Share of Zn replaced by Mg needed to reach a target mean nearest-neighbour distance for Zn4CoO5 (Immm)

At which share of Zn replaced by Mg does the mean nearest-neighbour distance of Zn4CoO5 (Immm) reach 2.1489 Å, within 0.0010 Å? Calculations with MACE-MPA-0 in MACE answer this. At settings other than 0, 25, 50, 75 and 100 %, no runs can be done.

A first calculation at 100 % returns 2.1318 Å. With the first run at a limit of the range and its value too low, the remaining choices all lie on one side. The run at 50 % yields 2.1450 Å.

Drawing a straight line through the last two points puts the target near 35 %, so 25 % comes next and gives 2.1492 Å. The target of 2.1489 Å is met within the tolerance, and the search is complete after three runs.